This record follows a search for the biaxial strain in the (0001) plane that brings the band gap of MgZnGe2O6 (R3) to 3.099 eV, within 0.030 eV. All runs used PBEsol in VASP. Keep in mind that runs exist for -2, -1, 0, +1 and +2 % only.

We start at 0 %, which gives 2.938 eV. This value is too low. With only one run we cannot tell in which direction to move, so we try +1 % next and get 2.778 eV.

A straight line through the two latest points meets the target at roughly -1.0 %, so the next run is at the nearest available setting, -1 %. It yields 3.092 eV. This is within the tolerance, so the search stops here.